Identifying a crystal of suitable formation energy among crystals of space group Pmmm

To find a formation energy of −3.2341 eV/atom within 0.1000 eV/atom among 15 crystals of space group Pmmm, the candidates are calculated one by one with PBE in VASP.

For each candidate, the mean nearest-neighbour distance is known from earlier calculations and is given below.

| candidate | mean nearest-neighbour distance (Å) |
|---|---|
| Ba2Sn2SO5 | 2.284 |
| BaSrHfTiO6 | 2.182 |
| MgZnHg2O4 | 2.324 |
| PtRu5 | 2.663 |
| InGeB4 | 2.085 |
| MnPd2Ru | 2.708 |
| Mn2Al4NiHg | 2.617 |
| TiAlCoW | 2.623 |
| ZrTiO4 | 2.022 |
| HfVSi2 | 2.634 |
| Fe2Co3Ni3 | 2.486 |
| Pd5Pt | 2.784 |
| MnFeNi5Pt | 2.513 |
| TaW3Si8 | 2.633 |
| BaSrTiSnO6 | 2.171 |

Earlier results for crystals of space group Pmmm show that those with a larger mean nearest-neighbour distance mostly have a higher formation energy. This guides the choice of candidates.

The first candidate is BaSrTiSnO6, with a formation energy of −2.6597 eV/atom.

Because the result is too high, InGeB4 is calculated next. Its mean nearest-neighbour distance of 2.085 Å is smaller, and it yields 0.5537 eV/atom.

Contrary to the rule of thumb, InGeB4 lies further from the target than the previous candidate. Other factors besides the mean nearest-neighbour distance evidently matter, and the search goes on. To bring the value down, the next candidate is ZrTiO4, with a smaller mean nearest-neighbour distance of 2.022 Å. Its result is −3.1684 eV/atom.

This crystal matches the target −3.2341 eV/atom, so the search stops here after three runs.